Screening crystals of space group R-3c by volume per atom

We search 11 crystals of space group R-3c for a volume per atom of 12.440 Å³, within 0.200 Å³, using r2SCAN calculations in GPAW, one candidate after another. Known in advance is the mean atomic mass of each candidate, as listed here:

```
candidate,mean atomic mass (u)
TiBiO3,61.0
CdPbO3,73.5
YAlO3,32.8
LiTaO3,47.2
MgGeO3,29.0
ZnCO3,25.1
NbCu5,68.4
AlBiO3,56.8
V2O3,30.0
Rh2S3,60.4
AgNO3,34.0
```

The choice is guided by earlier results for crystals of space group R-3c, where a larger volume per atom is mostly found together with a higher mean atomic mass. We start with AlBiO3. Its volume per atom comes out as 10.824 Å³. With the value below the target, NbCu5 is chosen for its higher mean atomic mass of 68.4 u. It yields 12.791 Å³. The last two results, joined by a straight line, point to a mean atomic mass of about 66.3 u. Of those left, TiBiO3 with 61.0 u is nearest. It yields 12.102 Å³. After three runs, the search stops without a match. The results so far and the rule behind the search say that the wanted crystal should have a mean atomic mass between 61.0 u and 68.4 u. None of the untried candidates falls in that range. The closest result was that of TiBiO3, with 12.102 Å³.